The task is to find, among 13 crystals of space group R3m, one with a volume per atom of 12.127 Å³, give or take 0.800 Å³. Each candidate is calculated in turn with PBE+D3 in VASP 6.6.1. Each candidate comes with a known mean atomic mass:

```
candidate   mean atomic mass (u)
SiGe9                       68.2
Ga2SeS                      62.6
Zn2SeS                      60.4
ZnSiN2                      30.4
Al2AsP                      40.0
AlInAsP                     61.9
In2SeS                      85.2
AlInP2                      50.9
InAlSb2                     96.3
Be3CdSeS3                   39.3
Al2SeS                      41.2
Al2GaInSb4                  90.7
Ga2AsP                      61.3
```

The choice of candidates draws on a trend seen in crystals of space group R3m. There, a higher mean atomic mass mostly goes with a larger volume per atom.

The first candidate is Zn2SeS. Its volume per atom comes out at 21.083 Å³. This is above the target. A candidate with a lower mean atomic mass should help, and ZnSiN2 has one, at 30.4 u. Its result is 10.598 Å³. By a linear estimate, the target sits at a mean atomic mass of about 34.8 u. The best match left is Be3CdSeS3, whose mean atomic mass is 39.3 u. The calculation gives 17.266 Å³. What the search needed was a crystal with a mean atomic mass between 30.4 u and 39.3 u. Both the results so far and the rule guiding the search point to that range. Among the candidates not yet tried, none lies inside it. ZnSiN2 came nearest, with 10.598 Å³.